A search over crystals that contain arsenic for a given elastic constant C44

We search 12 crystals that contain arsenic for one whose elastic constant C44 equals 105 GPa within 2 GPa. Each candidate requires a calculation with LDA, carried out in CP2K 2026.2. The following table gives the volume per atom of the candidates, as obtained in earlier calculations.

| candidate | volume per atom (Å³) |
|---|---|
| Al7AsP6 (R3m) | 20.321 |
| ScAlAs2 (P3m1) | 24.712 |
| Al2BiAs (P3m1) | 26.343 |
| AlGaSbAs (R3m) | 25.257 |
| Ca3AsBr3 (Pm-3m) | 27.867 |
| YScAs2 (P4/mmm) | 21.272 |
| Al5As2P3 (I-4m2) | 20.900 |
| TiCoAs (half-Heusler) | 13.800 |
| TiAsCl (P3m1) | 19.502 |
| AlGaInAs3 (P3m1) | 23.994 |
| Al2Ga2Sb3As (R3m) | 26.569 |
| Al2GaSbAs2 (P3m1) | 24.259 |

For crystals that contain arsenic, earlier results indicate that a larger volume per atom mostly goes with a lower elastic constant C44, and the choice of candidates is guided by this. The first candidate is Al2BiAs, and its elastic constant C44 comes out as 25 GPa. The result falls short of the target. The next candidate therefore has a smaller volume per atom: TiCoAs (13.800 Å³), which gives 104 GPa. The result falls within the tolerance, and the search among the crystals stops here after two runs.